HfNiGe (half-Heusler): adjusting biaxial strain in the (001) plane to reach a chosen band gap

We look for the biaxial strain in the (001) plane that gives HfNiGe (half-Heusler) a band gap of 0.587 eV, to within 0.007 eV, using PBEsol in VASP 6.6.1. The only settings we can calculate are -3.6, -2.4, -1.2 and 0 %.

Starting point -2.4 %. Result: 0.505 eV.

Too low so far, and the direction is unclear from a single run. We add a run at 0 %: 0.588 eV. We stop at 0 %, where the value of 0.588 eV meets the target. The search uses two runs.